I searched for the pressure at which the lattice parameter a of AlCdS2Cl (P2/m) comes to 4.180 Å, with a tolerance of 0.010 Å, running r2SCAN in VASP 6.6.1. I can only run the calculations at 0, 1.5, 3 and 4.5 GPa, so the answer has to come from one of those settings.

I started at 1.5 GPa and got 4.253 Å. The result so far is too high, and pressure usually shortens the lattice parameters. That points to 4.5 GPa, and the run there gave 4.129 Å.

A straight line through the last two runs reaches the target at about 3.3 GPa. The nearest setting I can use is 3 GPa, which gives 4.186 Å. That falls inside the tolerance, and the search took three runs in total.

Here are all the runs I just described, in the order I made them:

| pressure (GPa) | a (Å) |
|---|---|
| 1.5 | 4.253 |
| 4.5 | 4.129 |
| 3 | 4.186 |